**Search over pressure for the target lattice parameter a of CrMoB8 (C2/m)**

At which pressure does the lattice parameter a of CrMoB8 (C2/m) come to 7.421 Å, within 0.003 Å? Calculations with PBE in VASP answer this. Calculations can be carried out for 0, 3, 6 and 9 GPa only, and at no other setting.

Run 1 at 9 GPa: 7.399 Å. Pressure usually shortens the lattice parameters. With the value too low, this points to 3 GPa as the next setting. Result: 7.441 Å.

By a linear estimate, the target lies at about 5.9 GPa. Running at the nearest available setting, 6 GPa, gives 7.420 Å. This satisfies the tolerance, so no further runs are needed. Total: three runs.

For reference, the runs described above are tabulated here in chronological order.

| pressure (GPa) | a (Å) |
|---|---|
| 9 | 7.399 |
| 3 | 7.441 |
| 6 | 7.420 |